# Tuning the mean nearest-neighbour distance of MgPbO2 (single layer) by biaxial strain in its plane

Target: mean nearest-neighbour distance of MgPbO2 (single layer) equal to 2.12 Å, within 0.01 Å. The biaxial strain in its plane needed is found from PBEsol calculations in Quantum ESPRESSO 7.5. The available settings are limited to -3, -1.5, 0, +1.5 and +3 %.

The search begins at 0 %, which gives 2.08 Å.

Because stretching a crystal usually moves its atoms apart, and the value obtained so far is too low, the search was moved to +3 %. This run gave 2.13 Å.

This is within the tolerance, and the search ends.

For exactly 2.12 Å, interpolation between runs gives about +2.40 %.